I want the biaxial strain in the (001) plane at which ZrHf2S6 (C2/m) has a maximum zone-centre phonon frequency without LO shift of 348.77 cm⁻¹, to within 0.80 cm⁻¹. The runs are PET-OMat-S+D3(BJ) calculations in UPET 0.3.1. The settings available to me are -4.5, -3, -1.5 and 0 %, and no others.

Run 1, at 0 %, gives 336.20 cm⁻¹. My first run was at one end of the range of settings, and its value came out too low. That leaves only settings on one side, so I ran -1.5 % next. It gives 342.61 cm⁻¹.

The linear estimate from the last two runs is about -2.9 %. Nearest setting available: -3 %. Result: 348.63 cm⁻¹. Close enough to 348.77 cm⁻¹. I stop the search after three runs.

All runs described above are listed below in the order I made them.

| strain (%) | max. phonon at Γ, no LO shift (cm⁻¹) |
|---|---|
| 0 | 336.20 |
| -1.5 | 342.61 |
| -3 | 348.63 |